## Looking for the pressure that gives CdTe (wurtzite) the wanted maximum zone-centre phonon frequency without LO shift

Looking for the pressure that puts the maximum zone-centre phonon frequency without LO shift of CdTe (wurtzite) at 165 cm⁻¹ to within 1 cm⁻¹, using PBEsol calculations in VASP 6.6.1. The available settings are limited to 0, 1.5, 3, 4.5 and 6 GPa, and the answer must be sought among these.

We started at 3 GPa and got 162 cm⁻¹. Below target. A second run at 1.5 GPa should show the direction. It gives 154 cm⁻¹. Wrong way. A run at 6 GPa, on the opposite side, gives 176 cm⁻¹. Target is somewhere between 3 GPa and 6 GPa. A run at 4.5 GPa, between the two, gives 169 cm⁻¹. Neither 3 GPa nor 4.5 GPa gets within the tolerance of the target, although 165 cm⁻¹ lies between their results and the two settings are neighbours. The nearer one is 3 GPa, with 162 cm⁻¹. A straight line through both results crosses 165 cm⁻¹ at about 3.6 GPa.